Question: at which strain along [111] under uniaxial stress does the transverse strain of MnAl (CsCl type) reach 0.384 %, within 0.050 %? Calculations with CHGNet 0.3.0 in the chgnet package answer it. Calculations can be done at -1.5, -0.75, +0.75 and +1.5 % and at no other settings.

The first run, at −0.75 %, gives 0.191 %.

A crystal that is stretched in one direction usually shrinks across it. With the current value too low, the next setting is −1.5 %, which yields 0.391 %.

This is within tolerance of the target, so the search ends.

An interpolation between runs gives about −1.474 % for exactly 0.384 %.